Among 14 crystals of three elements, we searched for one with a mean nearest-neighbour distance of 2.614 Å to within 0.030 Å. Each candidate was calculated in turn with PET-OMAD-S as implemented in UPET 0.3.1. The mean atomic mass of each candidate is already known and is listed below.

```
candidate,structure,mean atomic mass (u)
FeSbS,P2_1/c,69.9
YGa4N5,Immm,43.8
Cd2SnS3,P-3m1,73.3
BeGeAs2,R3m,57.9
GaBO3,R-3c,25.7
ScInO3,P6_3/mmc,41.6
LiAlS2,I-42d,24.5
K2BrCl,P4/mmm,48.4
Zr3Hf2S10,I4/mmm,63.4
TiAgPd2,Heusler,92.1
Na3LiH4,Pm-3m,10.0
ZnPd2Bi,Heusler,121.8
Sn6SeS5,Amm2,79.3
GePbSe2,P4/mmm,109.4
```

Earlier results for crystals of three elements show that those with a higher mean atomic mass mostly have a larger mean nearest-neighbour distance. This trend guides the choice of candidates.

BeGeAs2 was calculated first and gave a mean nearest-neighbour distance of 2.296 Å.

Since the value was below the target, we chose a crystal with a higher mean atomic mass. The choice was Sn6SeS5, at 79.3 u, which gave 2.609 Å.

It is therefore the crystal that was looked for. The search required two runs.